Controlling the minimum direct gap of Mg3ZnO4 (Pm-3m) through the strain along [110] under uniaxial stress

The question addressed here was at which strain along [110] under uniaxial stress the minimum direct gap of Mg3ZnO4 (Pm-3m) would equal 3.187 eV to within 0.003 eV. It was answered with PBE calculations in VASP. The grid of settings comprised -0.5, 0, +0.5 and +1 % only.

The initial setting was +1 %, giving 3.087 eV.

Since the result from the extreme setting used first was too low, all remaining candidates lay on one side of it. The run with 0 % followed and yielded 3.180 eV.

Proceeding further in the same direction, to −0.5 %, gave 3.188 eV.

This lay close enough to the target of 3.187 eV, and the search stopped after three runs.

The setting at which exactly 3.187 eV would be reached, interpolated between the runs, was about −0.437 %.

The table below lists the complete set of runs, ordered as they were carried out.

```
strain (%)  minimum direct gap (eV)
1                             3.087
0                             3.180
−0.5                          3.188
```